Using PBEsol in Quantum ESPRESSO 7.5, we search for the pressure at which the volume per atom of ZnSe (zinc blende) equals 22.153 Å³ within 0.030 Å³. In this exercise, calculations are limited to 0, 0.5, 1 and 2 GPa.

We start at 0 GPa and get 22.305 Å³. At this point the result is too high, and pressure lowers the volume per atom. The search therefore continues with 0.5 GPa, which yields 22.144 Å³. That is close enough to the target of 22.153 Å³, and we stop after two runs. By interpolation, the setting for exactly 22.153 Å³ is about 0.472 GPa.